### The biaxial strain in the (001) plane needed for a set density of HfTaPb2O6 (P4/mmm)

Runs with PBEsol in VASP 6.6.1 are to find the biaxial strain in the (001) plane at which the density of HfTaPb2O6 (P4/mmm) is 10.819 g/cm³, within 0.020 g/cm³. Settings other than -1, -0.5, 0, +0.5 and +1 % cannot be run.

Beginning at 0 %: 10.659 g/cm³. Because stretching a crystal usually lowers its density and the current value is too low, -0.5 % is tried next. It gives 10.734 g/cm³. The last two points, joined by a straight line, give about -1.07 %. Closest available is -1 %, giving 10.809 g/cm³. This is within tolerance, and the search ends after three runs.